The aim is a mean nearest-neighbour distance of 2.8750 Å for K4I2O (I4/mmm), within 0.0009 Å, by changing the thickness of a film with (100) faces. Each setting was calculated with MACE-MPA-0, using MACE 0.3.16. Keep in mind that we can only run the calculations at 5.4, 8, 10.7 and 13.4 Å, so the answer has to be one of those settings.

The first run, at 13.4 Å, gives 2.8766 Å. Starting at an extreme setting has a useful consequence here: the value was too high, so every remaining candidate lies on the same side. The next run used 8 Å and returned 2.8708 Å. The results at 8 Å and 13.4 Å bracket the target. A run at 10.7 Å, between them, gives 2.8744 Å. This result is within the tolerance, which ends the search.